### Screening crystals of the Cu3Au type for a target Debye temperature

Using PET-MAD-S 1.6 in UPET, we calculate the Debye temperature of one candidate after another from 11 crystals of the Cu3Au type until one comes within 10 K of 125 K. Earlier calculations give the volume per atom for every candidate, as set out in the following table.

```
candidate  volume per atom (Å³)
Cu3Ge                     12.39
TiAl3                     15.51
AuSn3                     23.92
TaRu3                     14.57
ZrZn3                     16.39
AgSn3                     24.42
Au3Pd                     17.08
AuPd3                     15.65
NbIr3                     14.84
Th3Y                      31.79
ThSn3                     26.10
```

The choice is guided by earlier results for crystals of the Cu3Au type, in which those with a larger volume per atom mostly have a lower Debye temperature.

First, AuPd3 is calculated, giving 224 K. Since the value exceeds the target, the next candidate should have a larger volume per atom. This is Au3Pd, at 17.08 Å³, which yields 170 K. That is too high, so the next candidate is a crystal with a larger volume per atom: AgSn3, whose volume per atom is 24.42 Å³. It gives 119 K. This is the crystal that was sought, so the search stops after three runs.